The task is to find, among 10 crystals of space group Ibam, one with a minimum direct gap of 2.3 eV within 0.1 eV. Each candidate is calculated in turn with mBJ in VASP. The crystal structures were relaxed beforehand with another method, PBEsol. For all candidates, the mean atomic mass is given below:

```
candidate  mean atomic mass (u)
Na2MgSe2                     46
NaAg3S2                      68
Ag3AuS2                      97
InAg3S2                      84
CuAg3S2                      75
Na2CdSe2                     63
LiAg3S2                      66
Na2CaSe2                     49
Ba2ZnSb2                    117
Na2ZnSe2                     54
```

Guide for the choice: in earlier results for crystals of space group Ibam, the minimum direct gap is mostly smaller where the mean atomic mass is higher.

The first candidate is Na2MgSe2, with a minimum direct gap of 4.0 eV. The result lies above the target, so CuAg3S2, whose mean atomic mass is higher at 75 u, is tried. It gives 1.7 eV. The result lies below the target, so LiAg3S2, whose mean atomic mass is lower at 66 u, is tried. It gives 2.3 eV. The search therefore ends here, after three runs, with the crystal that reaches 2.3 eV.